Among 9 crystals of four elements, we seek one whose formation energy is -2.047 eV/atom, within 0.100 eV/atom. Calculations with r2SCAN in the unnamed code check the candidates one at a time. Earlier calculations give the mean nearest-neighbour distance of each candidate. The table lists them.

| candidate | structure | mean nearest-neighbour distance (Å) |
|---|---|---|
| Zr3Hf2VN6 | C2 | 2.227 |
| Ba2CaZr3O9 | P-3m1 | 2.254 |
| Cd2SiSnP4 | I-4 | 2.370 |
| GaInAsN | Pmc2_1 | 2.144 |
| CoNiRuGe6 | P3m1 | 2.438 |
| Ba3Zr2HfO9 | P4/mmm | 2.268 |
| AlGa2InSb4 | P3m1 | 2.685 |
| AlIn3P3N | P3m1 | 2.347 |
| Ba3MgNb2O9 | P-3m1 | 2.165 |

Earlier results for crystals of four elements show a pattern. Those with a larger mean nearest-neighbour distance mostly have a higher formation energy. This guides the choice of the next candidate.

Ba3Zr2HfO9 comes first. It gives -3.617 eV/atom. That falls short. Next is CoNiRuGe6, whose mean nearest-neighbour distance is larger at 2.438 Å. The calculation yields -0.050 eV/atom. Fitting a straight line to the last two results gives a mean nearest-neighbour distance of about 2.343 Å. So AlIn3P3N is next, at 2.347 Å. Its result is -0.272 eV/atom. The search has not found the crystal it was after. Its mean nearest-neighbour distance should be between 2.268 Å and 2.347 Å, judging by the results so far and by the rule that steered the search. None of the candidates not yet tried lies there. The nearest result was for Ba3Zr2HfO9, at -3.617 eV/atom.